Among 14 crystals that contain scandium, which has a band gap of 1.2 eV, within 0.1 eV? To find out, we calculated the band gap of one candidate at a time with PBEsol in the unnamed code.

Earlier calculations give the volume per atom of every candidate. These values are collected in the table below.

| candidate | structure | volume per atom (Å³) |
|---|---|---|
| ScCu | CsCl type | 16.52 |
| Sc2Sb | P4/nmm | 22.40 |
| Sc2Au2GeSn | P-4m2 | 20.95 |
| YScGaInN4 | R3m | 11.84 |
| YSc2In3N6 | I4mm | 12.43 |
| Sc2InN3 | P2_1/m | 11.61 |
| Sc2GaAg | P4/mmm | 18.89 |
| ScGa2InO6 | P1 | 11.98 |
| ScGa2InO6 | R3 | 10.88 |
| MgScGe | P6_3/mmc | 18.58 |
| MgSc2GeO6 | P2_1/c | 9.96 |
| Sc3B5As7P | Pm | 16.28 |
| Sc3AlGaInN6 | Cm | 10.65 |
| ScZnNi | Cmcm | 14.95 |

For crystals that contain scandium, earlier results indicate that the band gap is mostly smaller where the volume per atom is larger. The choice of candidates follows this trend. The search begins with MgScGe. Its band gap is 0.0 eV. Since the result is too low, we moved to a smaller volume per atom and calculated ScZnNi (14.95 Å³), obtaining 0.0 eV. The value lies below the target. A crystal with a smaller volume per atom is therefore next: Sc2InN3, whose volume per atom is 11.61 Å³. It gives 1.2 eV. This crystal therefore meets the requirement, and no further candidates need to be calculated.